For SrSnO3 (cubic perovskite) I look for the strain along [001] under uniaxial stress that brings the density to 6.048 g/cm³ within 0.007 g/cm³. The runs are PBE calculations done in Quantum ESPRESSO 7.5. I can only run calculations at the following settings: -2, -1, 0, +1 and +2 %.

At -2 % the result is 6.189 g/cm³. Because stretching a crystal usually lowers its density, a value that is too high tells me which side to search. I choose 0 % and obtain 6.119 g/cm³. A linear estimate from the last two runs puts the target near +2.0 %. I run at +2 %, the closest available setting, and get 6.048 g/cm³. This result lies close enough to 6.048 g/cm³, and the search ends after three runs.

All runs mentioned above appear in the following table in the order of their making.

```
strain (%)  density (g/cm³)
-2                    6.189
0                     6.119
2                     6.048
```